The goal is a crystal with a longitudinal speed of sound of 2.88 km/s. A deviation of up to 0.20 km/s is accepted. There are 14 crystals of four elements to choose from. We calculate them one by one with MACE-MPA-0 in MACE 0.3.16.

The table below gives the mean nearest-neighbour distance of every candidate. These values come from earlier calculations.

```json
[
  {"candidate": "ZrIr2MoSi2", "structure": "Pmn2_1", "mean nearest-neighbour distance (Å)": 2.50},
  {"candidate": "TiCo2PtSi4", "structure": "Pm", "mean nearest-neighbour distance (Å)": 2.35},
  {"candidate": "Cu2HgGeS4", "structure": "P1", "mean nearest-neighbour distance (Å)": 2.30},
  {"candidate": "CdHgTeS", "structure": "P-4m2", "mean nearest-neighbour distance (Å)": 2.69},
  {"candidate": "BeCd5Se3S3", "structure": "P3m1", "mean nearest-neighbour distance (Å)": 2.50},
  {"candidate": "SrTi2SnO6", "structure": "Fm-3m", "mean nearest-neighbour distance (Å)": 2.14},
  {"candidate": "Si5GeSnC5", "structure": "Cm", "mean nearest-neighbour distance (Å)": 1.97},
  {"candidate": "Zr2HfTiN4", "structure": "Pmm2", "mean nearest-neighbour distance (Å)": 2.21},
  {"candidate": "MnFe7Ni5Ir", "structure": "P4mm", "mean nearest-neighbour distance (Å)": 2.52},
  {"candidate": "Hg4Te2SeS", "structure": "Pmm2", "mean nearest-neighbour distance (Å)": 2.71},
  {"candidate": "Pd2PtRuGe4", "structure": "Pm", "mean nearest-neighbour distance (Å)": 2.50},
  {"candidate": "HfTi3C2N2", "structure": "Pmmm", "mean nearest-neighbour distance (Å)": 2.16},
  {"candidate": "Hf2Ti3NbC6", "structure": "C2/m", "mean nearest-neighbour distance (Å)": 2.22},
  {"candidate": "Al2Ga2SnO8", "structure": "C2/m", "mean nearest-neighbour distance (Å)": 1.86}
]
```

The choice follows a trend seen in earlier results for crystals of four elements. Those with a larger mean nearest-neighbour distance mostly have a lower longitudinal speed of sound.

1. For Si5GeSnC5, the first candidate, the longitudinal speed of sound is 7.78 km/s.
2. Too high. The next candidate should have a larger mean nearest-neighbour distance. MnFe7Ni5Ir, at 2.52 Å, gives 5.63 km/s.
3. The value exceeds the target. A larger mean nearest-neighbour distance is called for. Hg4Te2SeS has 2.71 Å and gives 2.78 km/s.

This crystal meets the target of 2.88 km/s. No more candidates need testing.